We want to find the pressure at which the volume per atom of SbAsTe2Se (C2) reaches 25.296 Å³, within 0.100 Å³. To answer this, we run calculations with PBEsol in VASP. We can only run the calculations at 0, 1, 2, 3 and 4 GPa.

We begin with a run at 0 GPa, which gives 28.179 Å³.

The current value is too high, and pressure lowers the volume per atom. The next setting is therefore 1 GPa. It returns 27.151 Å³.

From a linear estimate based on the last two runs, we expect the target near 2.8 GPa. We run at 3 GPa, the closest available setting, and obtain 25.670 Å³.

Since the last step brings us closer without reaching the target, we go on to 4 GPa, which gives 25.018 Å³.

Settings 3 GPa and 4 GPa sit next to each other, and their results enclose 25.296 Å³. Neither one is close enough, so the search ends without a match. The nearest result comes from 4 GPa (25.018 Å³). Interpolating linearly between them gives about 3.6 GPa.